For Sr3ZrHfTiO9 (Amm2), the pressure giving a lattice parameter a of 3.9664 Å within 0.0070 Å is searched for, using PET-OMAD-S as implemented in UPET. The settings considered here are restricted to 0, 5, 10 and 20 GPa.

An initial run is made at 0 GPa and results in 4.0402 Å. It is known that pressure usually shortens the lattice parameters. With the current value too high, the calculation was therefore repeated at 10 GPa, which yielded 3.9671 Å. With this value, the target of 3.9664 Å is met within the tolerance, so the search was ended after two runs.